**Tuning the mean nearest-neighbour distance of Ga5InN6 (Pm) by share of Ga replaced by Al**

The goal is a mean nearest-neighbour distance of 1.9703 Å for Ga5InN6 (Pm), within 0.0030 Å. The setting varied is the share of Ga replaced by Al. Calculations use TPSS in VASP 6.6.1. The available settings are limited to 0, 40, 60, 80 and 100 %.

The first run is at 80 %. It gives 1.9165 Å. The result lies below the target. The direction of change is not yet known. The next run, at 60 %, gives 1.9266 Å. More change in the same direction is needed. The next run uses 0 %. It yields 1.9700 Å. This value lies within the tolerance. The search is complete after three runs.